Task: find which of 11 crystals that contain aluminium has a band gap of 2.76 eV, within 0.10 eV. The band gap is calculated for one candidate at a time with LDA in CP2K 2026.2. The table lists the mean nearest-neighbour distance for each candidate, taken from earlier calculations.

| candidate | mean nearest-neighbour distance (Å) |
|---|---|
| MgAlGa3CdO8 (R3m) | 1.957 |
| Al5Mo3 (P4/mmm) | 2.655 |
| YScAl2N4 (Cm) | 2.053 |
| Sc3AlN4 (Pm-3m) | 2.177 |
| AlAgSb2Te5 (P3m1) | 2.910 |
| AlGaIn2AsN3 (Pm) | 2.027 |
| AlIn3As4 (Pmmm) | 2.802 |
| Al2Ga3InAs3N3 (P31m) | 2.086 |
| Al4GaN5 (R3m) | 1.879 |
| Al7Sb3As4 (R3m) | 2.489 |
| Sc3AlN4 (P-6m2) | 2.074 |

Within crystals that contain aluminium, candidates with a larger mean nearest-neighbour distance have mostly shown a smaller band gap in earlier results, which directs the selection.

Starting with YScAl2N4, the result is 0.79 eV.

Next, with a smaller mean nearest-neighbour distance: Al4GaN5 (1.879 Å), giving 2.83 eV.

This is the crystal being looked for. The search ends after two runs.